Problem: among 13 crystals that contain germanium, find one with a band gap within 0.200 eV of 7.048 eV. Method: evGW@r2SCAN, in VASP, calculating one candidate after another. The structures were not relaxed with the same method: that step was done earlier with HSE06. We already know the mean atomic mass of all candidates:

\begin{tabular}{lr}
\hline
candidate & mean atomic mass (u) \\
\hline
CdAg2GeS4 (Pmn2\_1) & 66.1 \\
MgBe3Ge4P8 (C2) & 36.9 \\
GeSiC2 (P-4m2) & 31.2 \\
Cd2Ag4GeSnS8 (Pm) & 69.0 \\
Mg2SiGeO6 (C2/m) & 24.5 \\
SiGe (P-3m1) & 50.4 \\
GeSnC2 (P-4m2) & 53.8 \\
MgBeGe2P4 (I-4) & 37.8 \\
MgGeO3 (Cmcm) & 29.0 \\
Cd2Ge2AsP3 (C2) & 67.2 \\
SiGe4Sn3C8 (Fmm2) & 48.2 \\
GeO2 (P4\_12\_12) & 34.9 \\
Si3Ge3N8 (C2) & 29.6 \\
\hline
\end{tabular}

Earlier calculations on crystals that contain germanium show that the band gap mostly decreases as the mean atomic mass increases. This rule, which we apply only to crystals that contain germanium, guides the choice.

A calculation for MgGeO3 comes first and yields 6.089 eV. The value falls short, which points to a crystal with a lower mean atomic mass. For Mg2SiGeO6 (mean atomic mass 24.5 u) the calculation yields 7.170 eV. Since this crystal meets the target, the search is finished after two runs.